**Finding the strain along [0001] under uniaxial stress at which Y2InN3 (P-3m1) reaches a set band gap**

The question is at which strain along [0001] under uniaxial stress the band gap of Y2InN3 (P-3m1) comes to 1.740 eV, within 0.008 eV. The runs use HSE06@PBE in GPAW. Before these calculations, the structures had been relaxed with LDA. Runs are possible only at -2, -1, 0, +1 and +2 %.

The first run, at 0 %, gives 1.715 eV.
Below the target. One point gives no direction. Second run at +2 %: 1.629 eV.
A linear estimate from the last two runs gives about -0.6 %. The run is made at -1 %, the nearest setting. Result: 1.757 eV.
No setting meets the tolerance. The neighbouring settings -1 % and 0 % give results on either side of 1.740 eV. Neither is close enough. The closest is -1 %, with 1.757 eV. A straight line between the two results reaches 1.740 eV at about -0.6 %.